This memo describes a search among 14 crystals that contain calcium for a crystal whose maximum zone-centre phonon frequency without LO shift is 376.16 cm⁻¹, within 20.00 cm⁻¹. Each candidate is calculated in turn with SevenNet-0 in SevenNet 0.13.0. For each candidate, the bulk modulus has been calculated before. These values are collected in the table below.

```
candidate  structure  bulk modulus (GPa)
CaMgAsCl        Pmm2                38.2
Ca2VCoO6      P4/mmm               138.9
CaZn6CdS8      P-42m                62.8
Ca2LuRuO6       C2/m               145.3
BaCaSn2O6     P4/mmm               137.7
BaCa3O         Pm-3m                27.4
CaMnFeP2       I-4m2                82.8
CaYSbS        P4/mmm                52.4
CaZn2O3       I4/mmm               133.7
CaSnS2          R-3m                51.8
CaZnO2      I4_1/amd               118.8
CaTa2O6     P4_2/mnm               171.7
CaPt6B2       P6/mmm               158.6
Ca3ZnSe4       Pm-3m                52.1
```

Among crystals that contain calcium, a higher bulk modulus has mostly gone together with a higher maximum zone-centre phonon frequency without LO shift in earlier results, and the search uses this to choose the next candidate.

A first calculation for BaCa3O gives a maximum zone-centre phonon frequency without LO shift of 182.45 cm⁻¹. That is too low. A candidate with a higher bulk modulus is needed, so CaZn6CdS8 (62.8 GPa) comes next and gives 314.16 cm⁻¹. From the last two results, a straight line reaches the target at a bulk modulus of roughly 79.5 GPa. The remaining candidate closest to this is CaMnFeP2, at 82.8 GPa, and it gives 368.98 cm⁻¹. The result lies within the tolerance, which makes this the crystal the search set out to find.